## Finding a crystal with a chosen effective electron mass among crystals of three elements

Which of 11 crystals of three elements has an effective electron mass of 0.10 mₑ, within 0.02 mₑ? To answer this, the effective electron mass is calculated for one candidate at a time with PBEsol in GPAW.

The table below gives the minimum direct gap of each candidate, taken from earlier calculations.

| candidate | structure | minimum direct gap (eV) |
|---|---|---|
| GaBP2 | P-4m2 | 0.704 |
| HfGe3O8 | P2 | 2.666 |
| MgZnO2 | P4/mmm | 2.849 |
| CdZnS2 | R3m | 1.260 |
| CsSrI3 | Cm | 3.901 |
| In2CdS4 | spinel | 1.328 |
| TaAl3O7 | C222_1 | 2.967 |
| Ca3PN | Pm-3m | 0.737 |
| NaTlS2 | R-3m | 0.951 |
| LiCuS | P4_2/mmc | 0.373 |
| Hf3SnO8 | I-42m | 3.835 |

The choice is guided by earlier results for crystals of three elements: within that group, those with a larger minimum direct gap mostly show a larger effective electron mass.

The search starts with HfGe3O8, which gives 0.33 mₑ.

This is too high, so the next candidate has a smaller minimum direct gap: CdZnS2, with 1.260 eV. It gives 0.14 mₑ.

Joining the last two results by a straight line gives a minimum direct gap of about 0.964 eV for the target. NaTlS2, with 0.951 eV, is the closest of those remaining and gives 0.39 mₑ.

With NaTlS2 the result moves the wrong way, so the minimum direct gap is only a rough guide. The search continues from here. Since the result exceeds the target, LiCuS is chosen next for its smaller minimum direct gap of 0.373 eV. Its value is 0.10 mₑ.

This crystal matches the target within the tolerance and is the one sought.